Which of 11 crystals of three elements has a band gap of 1.15 eV, within 0.10 eV? You calculate the band gap for one candidate at a time with PBE+D3(BJ) in VASP 6.6.1. You start from structures that were already relaxed with PBEsol.

You start from the known mean atomic masses of the candidates, listed below.

```
candidate	structure	mean atomic mass (u)
AlInO3	R3c	37.96
Ga4Sb3As	P-43m	89.89
MgCd3Te4	Cm	108.99
CsSeO4	I4_1/amd	45.98
LiH2N	Fddd	5.74
Cu2IF	P3m1	68.25
Li6CdBr8	Fm-3m	52.89
BiSbO4	P2_1/c	65.79
La5Pb3Cl	P6_3/mcm	150.18
Al3AsP2	P3m1	36.30
Al3As2P	Imm2	43.63
```

The choice follows a trend from earlier results for crystals of three elements. Where the mean atomic mass is higher, the band gap is mostly smaller.

The first candidate is Al3As2P, and its band gap comes out as 1.43 eV. The result lies above the target. You move to a higher mean atomic mass and pick Li6CdBr8 (52.89 u), which yields 3.32 eV. With Li6CdBr8, the value moves the wrong way. The mean atomic mass does not tell the whole story, so you keep searching. To bring the value down, you take MgCd3Te4, with a higher mean atomic mass (108.99 u), and obtain 1.16 eV. That matches the target of 1.15 eV, and the search ends after three runs.